### Screening crystals of space group I4/mmm for a given formation energy

Among 10 crystals of space group I4/mmm, a crystal is sought whose formation energy is −2.7889 eV/atom ± 0.1000 eV/atom. Candidates are calculated one by one with MACE-MPA-0 in MACE. Values of mean nearest-neighbour distance for the candidates, from earlier calculations:

| candidate | mean nearest-neighbour distance (Å) |
|---|---|
| Cu3Pd5 | 2.716 |
| Cd3Te2S | 2.804 |
| SrRu2As2 | 2.631 |
| Ba3Au2O6 | 2.300 |
| Al2Co | 2.497 |
| Gd2BiO2 | 2.533 |
| Hf2NbN3 | 2.226 |
| Y2SeO2 | 2.448 |
| InAu2 | 2.839 |
| Zr4HfO10 | 2.223 |

For crystals of space group I4/mmm, earlier results indicate that the formation energy is mostly higher where the mean nearest-neighbour distance is larger. The search uses this as a guide.

1. Y2SeO2 is calculated first. Its formation energy is −3.1442 eV/atom.
2. Since the value lies below the target, Gd2BiO2 is chosen for its larger mean nearest-neighbour distance of 2.533 Å. It yields −2.7464 eV/atom.

The tolerance is met, and this crystal is the one looked for. The search took two runs.